This search looked for a minimum direct gap of 5.0 eV, within 0.2 eV, among 9 crystals of four elements. The minimum direct gap was computed candidate by candidate with r2SCAN0 in VASP. The geometries came from an earlier relaxation with PBEsol. For all candidates, the mean atomic mass was known beforehand:

\begin{tabular}{lrr}
\hline
candidate & structure & mean atomic mass (u) \\
\hline
Mg2HfSnO6 & R3 & 44.18 \\
Li2TaNbO6 & Amm2 & 38.37 \\
Al2AgAuS4 & P222\_1 & 60.88 \\
CdPb2Se2S & Immm & 119.47 \\
AlIn4BAs6 & P3m1 & 78.88 \\
Y2ScInO6 & R3 & 43.36 \\
BaSrTi2O6 & R3m & 41.67 \\
RbMg4ScAs4 & P2/m & 52.73 \\
Sc2GaInO6 & P-3m1 & 37.04 \\
\hline
\end{tabular}

Earlier results for crystals of four elements showed that those with a higher mean atomic mass mostly had a smaller minimum direct gap. This trend guided the choice of candidates.

The first calculation, for AlIn4BAs6, returned 0.6 eV. Below target, so the search moved to a lower mean atomic mass: Sc2GaInO6 (37.04 u) gave 4.9 eV. This was the crystal sought, and the search for 5.0 eV ended after two runs.